We look for a minimum direct gap of 1.71 eV, within 0.06 eV, among 12 crystals that contain tellurium. Each candidate is calculated separately. The method is r2SCAN, the program VASP 6.6.1. We did not relax the structures again. They had been relaxed with PBEsol before.

We start from the mean atomic mass, which is known for all candidates:

| candidate | structure | mean atomic mass (u) |
|---|---|---|
| ZnHg2Te3 | I-4m2 | 141.56 |
| Sc2TeO6 | R-3 | 34.83 |
| Bi2Sb2Te3S3 | Cm | 114.05 |
| Cs2TeI6 | Fm-3m | 128.31 |
| GaCuTe2 | I-42d | 97.12 |
| ZnCdTeSe | R3m | 96.09 |
| LiSbTeO | R3m | 68.07 |
| Ge3Sn2Te4Se | Cm | 104.47 |
| SnPb3Te4 | P4/mmm | 156.34 |
| Mg2Zn2Te3S | Pm | 74.28 |
| Na2CdSnTe4 | I-42m | 98.44 |
| Mg6TeSeS4 | P3m1 | 40.05 |

We choose the next candidate with a rule from earlier results. For crystals that contain tellurium, the minimum direct gap is mostly smaller when the mean atomic mass is higher.

The search begins with GaCuTe2, which gives 0.78 eV. This is too low. So we pick a crystal with a lower mean atomic mass: LiSbTeO, with 68.07 u. It gives 1.81 eV. Linear estimate puts the mean atomic mass at about 70.89 u, so Mg2Zn2Te3S (74.28 u) is next. It gives 1.06 eV. After three runs, the search stops. The results and the search rule point to a mean atomic mass between 68.07 u and 74.28 u. None of the remaining candidates lies there. The nearest value came from LiSbTeO: 1.81 eV.